To find the biaxial strain in the (11-20) plane that brings the volume per atom of AlN (wurtzite) to 10.360 Å³ within 0.006 Å³, a series of MEAM calculations was run in LAMMPS. Calculations are, however, available only at -2.25, -1.5, -0.75 and 0 %, so the answer must be drawn from these settings alone.

The calculation at -0.75 % returns 10.390 Å³. -1.5 % is the setting taken next. The reasoning is straightforward: the value is at present too high, and stretching a crystal usually gives it more volume. At -1.5 % the calculation gives 10.362 Å³. The target of 10.360 Å³ is thereby met to within the tolerance, and the search stops here.